Target electron affinity for TiZnO3 (R-3): search over thickness of a film with (0001) faces

The thickness of a film with (0001) faces is sought at which TiZnO3 (R-3) has an electron affinity of 2.638 eV, to within 0.007 eV. The electron affinity is calculated with HSEsol using the unnamed plane-wave code. The geometries used here had been relaxed with r2SCAN. Runs can be performed at 4.6, 9.2, 13.8 and 18.4 Å, and at no other setting.

Starting at 13.8 Å, the calculation returns 2.618 eV.

This is below the target, and a single run does not show which way to go, so a second run is made at 18.4 Å. It gives 2.636 eV.

This meets the target within the tolerance. In total, two runs were needed.